We are given 11 films that contain selenium. We look for one whose ionisation energy equals 6.23 eV to within 0.08 eV. Each candidate is calculated separately with r2SCAN in VASP. The table lists the band gap of each candidate. These values come from earlier calculations.

| candidate | crystal structure | film | band gap (eV) |
|---|---|---|---|
| Na2SeO4(010) | Fddd | 10.4 Å | 4.1 |
| Cs2SeBr6(111) | Fm-3m | 6.2 Å | 2.5 |
| MgCdSe2(11-20) | R-3m | 7.9 Å | 1.0 |
| BiAsSe(110) | Pnma | 5.2 Å | 1.2 |
| InCuSeS(010) | Cc | 4.0 Å | 1.7 |
| Na4SeS(101) | P4/mmm | 7.7 Å | 2.8 |
| SnPb2Se3(100) | I4/mmm | 8.6 Å | 1.1 |
| CdSe(10-10) | wurtzite | 3.8 Å | 2.1 |
| MgZnSeS(11-20) | R3m | 6.0 Å | 3.1 |
| Pb5Se2S3(010) | Immm | 6.1 Å | 1.9 |
| Zn5TeSeS3(010) | Imm2 | 3.9 Å | 2.3 |

We can use a trend found in earlier results for films that contain selenium. In these crystals, the ionisation energy is mostly higher where the band gap is larger. That guides our choice.

We start with InCuSeS(010). The calculation gives 5.56 eV. The last result lies below the target. We pick Zn5TeSeS3(010), since its band gap of 2.3 eV is larger. Its result is 5.33 eV. The rule of thumb fails for Zn5TeSeS3(010). Its result lies further from the target. The band gap is only a rough guide, and we continue. We are below the target. We therefore move to a larger band gap. The candidate MgZnSeS(11-20) has 3.1 eV and gives 6.21 eV. This lies within the tolerance. The search therefore stops at this crystal.